**Finding the biaxial strain in the (0001) plane that gives SiGe (P-6m2) a chosen density**

The density of SiGe (P-6m2) is to be brought to 3.76 g/cm³, within 0.01 g/cm³, by a suitable choice of biaxial strain in the (0001) plane. The calculations use MACE-MPA-0 in MACE. For this question the available settings are 0, +1.2, +2.4 and +3.6 %. No other values can be computed.

The first run, at 0 %, gives 3.83 g/cm³.

It is known that stretching a crystal usually lowers its density. As the value obtained so far is too high, the search moves to +1.2 %, and the result there is 3.76 g/cm³. Since this falls within the tolerance, the search is complete after two runs.